Searching crystals of three elements for a chosen exciton binding energy

We have 13 crystals of three elements and want one whose exciton binding energy is 3.036 eV, give or take 0.070 eV. The exciton binding energy is calculated with VASP at the G0W0+BSE level, one crystal at a time. The crystal structures used here had already been relaxed with PBEsol, which is a different method.

The table below lists the refractive index at 589 nm with excitons of each candidate, taken from earlier calculations.

```
candidate        refractive index at 589 nm, with excitons
Ca2MgO3 (Immm)                                        1.87
NbGaF8 (Cmmm)                                         1.51
LiAlO2 (R-3m)                                         1.74
ScNbF8 (Amm2)                                         1.59
Li3PO4 (Pmn2_1)                                       1.61
NbCu3S4 (P-43m)                                       2.85
TaCu3S4 (P-43m)                                       2.75
NbAlF8 (Amm2)                                         1.40
NbTlF8 (Amm2)                                         1.69
TiSi3O8 (Cmmm)                                        2.00
ScCrO3 (R3c)                                          2.14
ZrSi5N8 (I-4)                                         2.37
SiC2N4 (Pn-3m)                                        1.72
```

We can use earlier results for crystals of three elements here: those with a higher refractive index at 589 nm with excitons mostly have a smaller exciton binding energy, so this guides the choice. We start with NbTlF8, whose exciton binding energy comes out as 1.123 eV. We are below the target, so we go to NbAlF8, whose refractive index at 589 nm with excitons is lower at 1.40. This gives 3.025 eV. This is close enough, so this crystal is our answer after two runs.